# Tuning the uniaxial stress of BaFe2As2 (I4/mmm) through the strain along [001] under uniaxial stress

To find the strain along [001] under uniaxial stress at which BaFe2As2 (I4/mmm) attains a uniaxial stress of 0.937 GPa, within 0.090 GPa, we performed a series of PBEsol calculations with VASP. Since runs are possible only at -1.6, -0.8, +0.8 and +1.6 %, the answer is restricted to these values.

We began at -0.8 %, where the calculation yields -0.454 GPa.

It is known that more stretching needs more tensile stress. As the current result was too low, this pointed to +1.6 % as the next setting, and the run there gave 0.885 GPa.

This value lies within the tolerance, so the search was complete after two runs.